Which of 11 gallium-doped crystals has a substitution energy of 1.960 eV, within 0.200 eV? The substitution energy is calculated for one candidate at a time, with PBE in the unnamed plane-wave code. We already have the change in volume per atom of each candidate from earlier calculations. They are listed below.

```
candidate  crystal structure                      defect  change in volume (%)
NiPdSiGe              Pmn2_1  Ga-doped, cell of 32 atoms                   0.5
Mo3B2                 P4/mbm  Ga-doped, cell of 30 atoms                   2.9
Mg2SiGeO6                 R3  Ga-doped, cell of 40 atoms                   2.1
Si2GeO6                   C2  Ga-doped, cell of 36 atoms                   2.1
TiCoSi                 P-62m  Ga-doped, cell of 27 atoms                   0.8
Si2SnC3                   Cm  Ga-doped, cell of 24 atoms                   1.4
Fe3CoNi2                Pmmm  Ga-doped, cell of 36 atoms                   0.5
ZrHfAl4C5                R3m  Ga-doped, cell of 33 atoms                   0.4
In6AsP5                 C222  Ga-doped, cell of 24 atoms                  -1.9
Ba2MnO3                 C2/c  Ga-doped, cell of 24 atoms                  -0.6
In2Ni3S2                R-3m  Ga-doped, cell of 28 atoms                  -1.3
```

Among gallium-doped crystals, earlier results link change in volume per atom and substitution energy. A larger change in volume per atom mostly means a higher substitution energy. We pick candidates on that basis. The calculation for Ga-doped Ba2MnO3 comes first. It gives a substitution energy of 0.062 eV. Below the target. The next candidate, Ga-doped NiPdSiGe, has a larger change in volume per atom of 0.5 %. It gives -0.099 eV. The result for Ga-doped NiPdSiGe moved away from the target. This goes against the rule of thumb. So the change in volume per atom is not all that counts. The search goes on. Since the value is too low, we pick Ga-doped Mg2SiGeO6, whose change in volume per atom is larger at 2.1 %. The result is 4.756 eV. From the last two results, a straight line points to a change in volume per atom near 1.2 %. Ga-doped Si2SnC3 is nearest among the rest, at 1.4 %. It gives 1.849 eV. This meets the target. Ga-doped Si2SnC3 has 1.849 eV.